We ask at which biaxial strain in the (11-20) plane the mean nearest-neighbour distance of TaNbC2 (P-6m2) reaches 2.2847 Å, within 0.0030 Å, and answer with PET-OMat-S calculations in UPET 0.3.1. Here the calculation accepts only a few settings, namely -2.4, -1.2, 0, +1.2 and +2.4 %.

At 0 %, our first run yields 2.2731 Å.

The last value is too low, and stretching a crystal usually moves its atoms apart. So we step to +1.2 %, where the calculation returns 2.2841 Å. With this value inside the tolerance, the search is complete after two runs.